At which share of Ni replaced by Co does the shear modulus of Al7Ni5Pt2 (P2/m) reach 36.3 GPa, within 2.0 GPa? We answer this with SevenNet-l3i5 calculations in SevenNet 0.13.0. We can only run the calculations at 0, 60, 80 and 100 %.

First setting: 100 %. Result: 54.7 GPa. The value from the first run, made at the extreme setting, is too high. With only one direction left, we take 80 % next. The result is 47.6 GPa. A linear estimate based on the last two runs gives 48 %. Next is 60 %, the closest available setting, with a result of 39.9 GPa. This moved in the right direction, though not far enough. The next run is further on, at 0 %, and gives 30.1 GPa. No setting meets the tolerance. The target 36.3 GPa falls between 0 % and 60 %, two neighbouring settings, and the closer of the two is 60 % at 39.9 GPa. Interpolating linearly between them gives about 38 %.

All runs so far are collected in the following table, in chronological order.

```
share replaced (%)	shear modulus (GPa)
100	54.7
80	47.6
60	39.9
0	30.1
```